Which of 11 sheets that contain selenium reaches an electron affinity of 5.078 eV, within 0.060 eV? To answer this, the electron affinity is computed with LDA in SIESTA for one candidate at a time.

Each candidate's band gap has been calculated before, and the table below summarizes these results.

```
candidate                     form  band gap (eV)
SnSe2                 single layer           0.72
GaIn2Se3              single layer           1.86
Bi2TeSe2   turned 180°, Se over Bi           0.68
PtSnSe2S2                 2 layers           0.77
Zr2HfSe6                  2 layers           0.29
WSe2                  single layer           1.73
Sb4Te5Se              single layer           0.61
WMoSe2S2              single layer           1.74
HfSe2                     3 layers           0.26
Bi2Se3                    2 layers           0.43
Ge2Bi2Se5                 2 layers           0.34
```

Among sheets that contain selenium, earlier results show that those with a larger band gap mostly have a smaller electron affinity. This guides the choice of the next candidate.

The first candidate is Sb4Te5Se, whose electron affinity comes out as 4.538 eV.

Since the result lies below the target, a crystal with a smaller band gap is taken next: HfSe2, at 0.26 eV, which gives 5.284 eV.

A linear estimate based on the last two results points to a band gap of about 0.36 eV, so Ge2Bi2Se5, whose band gap of 0.34 eV is nearest among those left, is calculated next. It gives 5.059 eV.

This crystal is therefore the one the search was looking for, and the search ends after three runs.